**Selecting from crystals that contain aluminium by band gap**

The target is a band gap of 5.793 eV, within 0.100 eV. The candidates are 12 crystals that contain aluminium. Each is calculated in turn with HSE06 in VASP 6.6.1. Earlier calculations give the volume per atom of each candidate. The table lists these values.

| candidate | structure | volume per atom (Å³) |
|---|---|---|
| Nb6AlGa | Pm-3 | 17.03 |
| ZnAlNO | Pmc2_1 | 11.09 |
| AlCdAgHgTe4 | I-4 | 33.03 |
| ZnAlCdAgS4 | I-4 | 21.94 |
| AlAuS2 | R-3m | 19.40 |
| MgAlGaO4 | Imma | 9.90 |
| Al4C3 | R-3m | 11.41 |
| YAl2Cu3O6 | C2/m | 11.56 |
| Al6AsN5 | P31m | 11.85 |
| Zn2AlAgSe4 | I-42m | 23.89 |
| Al3CuAs2Se2 | P-4m2 | 22.37 |
| Al2CuAgTe4 | I-4 | 29.13 |

The choice rests on earlier results for crystals that contain aluminium. There, a larger volume per atom mostly comes with a smaller band gap. The first candidate is YAl2Cu3O6. Its band gap comes out as 3.418 eV. Too low. The next candidate needs a smaller volume per atom. We take MgAlGaO4, at 9.90 Å³. The result is 5.812 eV. This crystal fits. The search is complete after two runs.